The mean nearest-neighbour distance of 14 crystals that contain strontium is calculated one by one with r2SCAN+rVV10 (unnamed code) until one reaches 2.13 Å within 0.02 Å. Mean atomic mass of each candidate, already known:

```
candidate,mean atomic mass (u)
BaSrCu6O8 (Immm),45.89
Sr3Fe2CuO6 (P4/mmm),44.51
SrCuSO (Cmcm),49.81
Sr2TiO4 (I4/mmm),41.01
Sr2NbSnO6 (P4/mmm),48.29
SrHfSnPbO6 (Pmmm),68.80
SrNiS3 (P6_3/mmc),48.50
SrMnTeO6 (P312),40.68
Sr2Ti2As2OF2 (I4/mmm),52.76
SrLi2Nb2O7 (I4/mmm),33.28
BaSr5GaBiO2 (P4/mmm),88.61
BaSrTi2O6 (Pmm2),41.67
NaSr2LaTi4O12 (P-42m),36.03
Sr2MgMoO6 (I4/m),39.15
```

For crystals that contain strontium, earlier results give a trend: where the mean atomic mass is higher, the mean nearest-neighbour distance is mostly larger. The choice of candidates follows this. Run 1, Sr2TiO4: mean nearest-neighbour distance 2.10 Å. This is too low, so the next candidate has a higher mean atomic mass: BaSrTi2O6, with 41.67 u. It gives 2.08 Å. Against the heuristic: BaSrTi2O6 is further from the target. Mean atomic mass is not all that counts. Continuing. To bring the result up, Sr3Fe2CuO6 is calculated next, with a higher mean atomic mass of 44.51 u. It gives 2.12 Å. Accepted as the crystal looked for. Total: three runs.